### On the thickness of a film with (11-20) faces required for a given surface energy of SrSi2 (CdI2 type)

Calculations with PBEsol, performed in GPAW, are used to determine the thickness of a film with (11-20) faces at which SrSi2 (CdI2 type) attains a surface energy of 0.722 J/m², to within 0.005 J/m². The set of settings at which calculations were possible is limited to 4, 5.9, 7.9 and 9.9 Å.

At 7.9 Å, the initial run yields 0.732 J/m².

As the value is too high and the direction of change is not yet known, a further calculation is performed at 4 Å. It gives 0.830 J/m².

The last step moved the value away from the target, so the next calculation is made on the other side, at 9.9 Å. It gives 0.720 J/m².

This lies within the tolerance around the target of 0.722 J/m², and the search ends after three runs.